In this part we want to find which of 16 crystals that contain arsenic has a bulk modulus of 48.6 GPa, within 3.0 GPa. The bulk modulus is calculated for one candidate at a time with PBE in VASP 6.6.1.

We start from the volumes per atom of the candidates, which were calculated before:

```
candidate,volume per atom (Å³)
B6AsP2N3 (P31m),9.178
Al5As3P2 (R3m),22.431
In2AsN (P-4m2),22.107
La4As3N (Pm-3m),27.330
In3SbAs2 (P3m1),31.892
In3Sb2As (P3m1),34.195
Cd2AsBr (P3m1),33.283
Al2GaInSb2As2 (Pm),28.240
Al5SbAs3P (Imm2),24.197
Al2GaSbAs2 (P3m1),25.849
Al3AsP2 (Pmn2_1),21.708
GaIn2As2N (I-4m2),22.617
Ga2AsP (P-4m2),22.234
In6SbAs2P3 (P31m),29.051
GaInBiAs (Pmm2),31.466
TiAs (NiAs type),17.793
```

Our choice was guided by earlier results for crystals that contain arsenic, where those with a larger volume per atom mostly have a lower bulk modulus.

For Cd2AsBr, our first candidate, we get a bulk modulus of 18.9 GPa. The result is too low. In6SbAs2P3, with a volume per atom of 29.051 Å³, is a candidate with a smaller volume per atom, and it gives 50.5 GPa. This crystal fits the target of 48.6 GPa, and the search ends after two runs.